### Mean nearest-neighbour distance of crystals that contain niobium: locating a target value

Problem: which of 11 crystals that contain niobium has a mean nearest-neighbour distance of 2.57 Å, within 0.03 Å? The mean nearest-neighbour distance is calculated with MS0 in VASP, one candidate at a time. For each candidate, the mean atomic mass is already available:

| candidate | mean atomic mass (u) |
|---|---|
| TaNbAl10Pt4 (Cmmm) | 82.75 |
| LiNbO3 (P4mm) | 29.57 |
| NaNbO3 (P4mm) | 32.78 |
| NbRu3 (P6_3/mmc) | 99.03 |
| TaNbC2 (P-6m2) | 74.47 |
| K2TaNbO6 (R3m) | 44.80 |
| NbMo3 (Fm-3m) | 95.19 |
| KNbO3 (R3m) | 36.00 |
| Nb3V3CoRh (R3) | 74.17 |
| NbRh3 (Cu3Au type) | 100.41 |
| Nb6As5P (P-62m) | 80.25 |

Among crystals that contain niobium, a higher mean atomic mass has mostly gone with a larger mean nearest-neighbour distance in earlier results. The search uses this as a guide.

For K2TaNbO6, the first candidate, the calculated mean nearest-neighbour distance is 2.07 Å.

The last result is too low, so the next candidate has a higher mean atomic mass: Nb6As5P, with 80.25 u. It gives 2.58 Å.

The result is within the tolerance, so this is the crystal that was looked for.